Finding the strain along [1-100] under uniaxial stress that gives LaIr3Ge2 (P6/mmm) the wanted mean nearest-neighbour distance

We want the strain along [1-100] under uniaxial stress at which LaIr3Ge2 (P6/mmm) has a mean nearest-neighbour distance of 2.6379 Å, within 0.0003 Å. The calculations for this are done with r2SCAN in the unnamed code. For this question, the runs are limited to -1.5, 0, +1.5 and +3 %. Other settings cannot be computed here.

Our first run is at 0 %. It gives 2.6371 Å. The current result is too low. We can use what we know, namely that stretching a crystal usually moves its atoms apart, to pick +1.5 % as the next setting. It gives 2.6372 Å. Since the last step helped but fell short, the next run goes further, to +3 %. It gives 2.6379 Å. This falls within the tolerance, so the search is finished.

For an overview, the following table collects all the runs in the order they were carried out.

| strain (%) | mean nearest-neighbour distance (Å) |
|---|---|
| 0 | 2.6371 |
| 1.5 | 2.6372 |
| 3 | 2.6379 |